Matching the volume per atom of CsPbI2Cl (Pmmm) to a target by changing the pressure

Calculations with PBE in Quantum ESPRESSO are used to find at which pressure the volume per atom of CsPbI2Cl (Pmmm) comes to 45.3 Å³, within 0.4 Å³. Calculations can be done at 0, 1, 2, 3 and 4 GPa only.

We start at 1 GPa. The result is 43.0 Å³. The last result is too low, and pressure lowers the volume per atom. The next setting is 0 GPa. It yields 45.6 Å³. This value is within the tolerance of the target. The search took two runs in total. The exact target of 45.3 Å³ lies at about 0.12 GPa, by interpolation between runs.